For ZrGeO4 (I4_1/a), a density of 5.962 g/cm³ is wanted, with a tolerance of 0.010 g/cm³. The biaxial strain in the (100) plane is changed from run to run, and the density is calculated each time with rigid-ion Morse in LAMMPS 22 Jul 2025. It should be kept in mind that runs are possible at -1.6, -0.8, 0, +0.8 and +1.6 % and at no other settings.

The first run is made at 0 %, and a value of 5.985 g/cm³ is obtained.

So far the result is too high. It is known that stretching a crystal usually lowers its density. Accordingly, +0.8 % is tried next, and 5.922 g/cm³ is obtained. Settings 0 % and +0.8 % are neighbours, and their results enclose the target, 5.962 g/cm³. Neither of them is close enough, so the search ends without a match. The best result, 5.985 g/cm³, is given by 0 %. By linear interpolation, the target would be reached at about +0.29 %.